### Finding the share of Pt replaced by Ir that gives CoPt (P4/mmm) the maximum instantaneous d-shell moment we want

At which share of Pt replaced by Ir does CoPt (P4/mmm) reach a maximum instantaneous d-shell moment of 1.777 μB, within 0.002 μB? I worked this out with PBEsol+DMFT calculations in w2dynamics 1.1.5 on the bands of Quantum ESPRESSO 7.5. Before these calculations, I relaxed the structures with PBEsol. The calculations assume a paramagnet at 600 K. Keep in mind that the calculations can only be done at 0, 6.25, 12.5 and 25 %.

I started at 12.5 %, which gave 1.735 μB.
It came out too low. To find out which way to go, I ran 6.25 % as well and got 1.772 μB.
Since the last step moved toward the target without reaching it, I continued to 0 % and got 1.784 μB.
Neither of the adjacent settings 0 % and 6.25 % gets within the tolerance, although 1.777 μB lies between what they give. The best of them is 6.25 %, with 1.772 μB. By linear interpolation the target would be reached at about 3.6 %, which is not one of the available settings.